# Crystals that contain aluminium: locating a crystal with a prescribed estimated Vickers hardness

We searched 9 crystals that contain aluminium for a crystal whose estimated Vickers hardness equals 4.6 GPa to within 0.1 GPa, calculating one candidate at a time with PBEsol in VASP.

For each candidate, the formation energy was already available from earlier calculations and is listed here.

```
candidate    structure  formation energy (eV/atom)
Al2GaP3           Imm2                     −0.5142
Al3GaSb2As2       Pmm2                     −0.2217
Al3GaP4          P-43m                     −0.5296
AlSb          wurtzite                     −0.1053
Al7Sb2As4P         R3m                     −0.3199
Al2GaInSb4          Cm                     −0.0948
Al4Sb3As            Cm                     −0.1715
Al2Ga2Sb3As      P-4m2                     −0.1396
AlIn2P3           P3m1                     −0.3036
```

Candidates were selected using the trend found earlier for crystals that contain aluminium: a higher formation energy mostly came with a lower estimated Vickers hardness. The initial candidate, AlIn2P3, gave an estimated Vickers hardness of 5.4 GPa. The value was above the target. A crystal with a higher formation energy, Al4Sb3As at −0.1715 eV/atom, was calculated next and yielded 4.6 GPa. This crystal was therefore the one sought, and the search ended.